Here the search runs over 13 crystals that contain selenium, seeking an effective electron mass of 0.064 mₑ within 0.010 mₑ. We compute one candidate at a time, with PBE+D3(BJ) in Quantum ESPRESSO 7.5. Before these calculations, the structures were relaxed using PBEsol, which is not the method used for the values here. For reference, the table below lists the band gap of every candidate, taken from earlier calculations.

```
candidate          structure  band gap (eV)
MgHgSe2                 P3m1          0.298
Zn8Se3S5                P3m1          1.580
Cd3Te2Se                Imm2          0.595
Mg3Hg3Se4S2               Cm          0.456
Zn3CdSeS3               P3m1          1.401
Mg5Cd2Hg3TeSeS8           Pm          0.373
NaBiSeS                  R3m          1.334
Mg3Se2S                 Imm2          2.755
Be4Te3Se               P-43m          1.887
MgCd3Se2S2              P3m1          0.947
BeSe             zinc blende          2.612
Be4TeSe3               P-43m          2.004
Al2CuAgSe4               I-4          0.977
```

The choice is guided by what earlier results show for crystals that contain selenium, namely that a larger band gap mostly comes with a larger effective electron mass.

1. We start with Zn3CdSeS3, whose effective electron mass comes out as 0.147 mₑ.
2. Too high. The next candidate, Cd3Te2Se, has a smaller band gap (0.595 eV) and gives 0.060 mₑ.

This is the crystal we were looking for, and the search ends here.